## Target density: a search across crystals of space group P6_3/mmc

Among 12 crystals of space group P6_3/mmc, I searched for one whose density equals 12.89 g/cm³ to within 0.20 g/cm³, using PBE+D3(BJ) calculations in VASP, one candidate at a time.

The following table lists the mean atomic mass of each candidate, which was known before the search.

```
candidate  mean atomic mass (u)
Sb                        121.8
Hg                        200.6
GeCl2                      47.8
Y                          88.9
Cr                         52.0
Na                         23.0
BaSn3                     123.4
PtS2                       86.4
Ti2AlN                     34.2
Ge                         72.6
In                        114.8
Mg                         24.3
```

Among crystals of space group P6_3/mmc, a higher mean atomic mass has mostly gone with a higher density in earlier results, and I chose candidates accordingly.

1. The density of Na, the first candidate, is 1.12 g/cm³.
2. Because this is too low, I picked Hg next, with a higher mean atomic mass (200.6 u). The calculation yields 12.87 g/cm³.

That is within the tolerance of the target, and I stopped the search at this crystal.